Dependence of the band gap of Mg2ZnO3 (Immm) on biaxial strain in the (010) plane

The aim was to find the biaxial strain in the (010) plane that brings the band gap of Mg2ZnO3 (Immm) to 4.69 eV, within 0.02 eV. The calculations used HSE06@PBE in GPAW 26.7.0. Before these calculations, the structures were relaxed with PBE, which is a different method. The calculations are limited to -2, -1, 0, +1 and +2 %.

We started at 0 % and obtained 4.50 eV. Since one run alone gives no direction and the value was too low, a second run followed at -1 %. It yielded 4.60 eV. From the last two runs, a linear estimate puts the target at about -1.9 %. The run at the nearest setting, -2 %, yielded 4.69 eV. This meets the tolerance. In total, the search required three runs.